Locating the biaxial strain in the (010) plane at which YSc3AlN5 (Imm2) reached the desired mean nearest-neighbour distance

The search concerned YSc3AlN5 (Imm2): at which biaxial strain in the (010) plane would its mean nearest-neighbour distance be 2.198 Å, within 0.003 Å? It was carried out with PBEsol in VASP. No settings other than -1.2, 0, +1.2 and +2.4 % could be used for the runs.

A first run was made at 0 %. It gave 2.183 Å. Because stretching a crystal usually moves its atoms apart, and the value up to this point was too low, +2.4 % was taken as the next setting. It yielded 2.213 Å. A linear estimate from the last two runs placed the target near +1.2 %. The run was made at the nearest available setting, +1.2 %, and gave 2.200 Å. It fell within the tolerance, so the search stopped at this point.